The question was at which biaxial strain in the (100) plane the strain normal to the plane of LiBeAs (P4/nmm) reached 0.282 %, within 0.050 %. We answered it with r2SCAN+D3(BJ) calculations in GPAW. The answer had to come from runs at -3, -1.5, +1.5 and +3 %. Those were the only settings allowed.

We started at +3 %. The result was -0.437 %. So far the result was too low. It is known that a crystal that is stretched in a plane usually gets thinner across it. That pointed to -1.5 % as the next setting. The run gave 0.258 %. The target was 0.282 %, and this result fell within the tolerance. The search ended.